### Screening of films that contain silicon for a wanted ionisation energy

Among 10 films that contain silicon, one with an ionisation energy of 5.44 eV, within 0.10 eV, is sought. The ionisation energy is calculated for one candidate after another with HSE06 in VASP. The geometries were taken from an earlier relaxation with PBEsol. The table below lists the band gap of the candidates as known from earlier calculations.

\begin{tabular}{lrrr}
\hline
candidate & crystal structure & film & band gap (eV) \\
\hline
SiGeN2O(001) & P2\_1 & 9.6 Å & 4.16 \\
Si3Ge2Sn(11-20) & P3m1 & 4.0 Å, H-capped & 2.76 \\
SiC(10-10) & P6\_3mc & 10.7 Å, H-capped & 3.57 \\
Th5Si5S4O16(110) & – & 13 Å, S at the surface & 3.28 \\
Si2GeSn(11-20) & R3m & 4.1 Å, H-capped & 2.78 \\
SrCaAl4Si4(11-20) & – & 8 Å, Sr at the surface & 0.70 \\
Si3N4(0001) & P6\_3/m & 5.8 Å & 3.61 \\
Cd2Si2SbP3(11-20) & – & 8 Å, Sb at the surface & 0.96 \\
SiSnC(11-20) & P3m1 & 3.6 Å & 1.77 \\
CaMgSi(010) & – & 9 Å, Mg at the surface & 0.69 \\
\hline
\end{tabular}

The choice is guided by earlier results for films that contain silicon, in which those with a larger band gap mostly have a higher ionisation energy.

As the first candidate, SiGeN2O(001) is calculated, and its ionisation energy comes out as 7.40 eV. Since the target has been exceeded, Si3Ge2Sn(11-20) is chosen for its smaller band gap of 2.76 eV, and it gives 5.45 eV. The crystal sought is thus found after two runs.